For Ga3InSb3P (R3m), the share of Sb replaced by Bi is sought at which the density of states near the Fermi level equals 0.16 states/eV per atom within 0.01 states/eV per atom. The search uses PBEsol as implemented in GPAW. Each structure had already been relaxed with PBE, and these calculations were performed on the resulting geometries. Runs may be carried out at 0, 33.3, 66.7 and 100 %, and at no other settings.

The search begins at 33.3 %, where the value is 0.09 states/eV per atom. This is below the target, and a single run does not show which way to move, so a second run is made at 100 %. It gives 0.16 states/eV per atom. With this the target of 0.16 states/eV per atom is met to within tolerance, and no further runs are needed.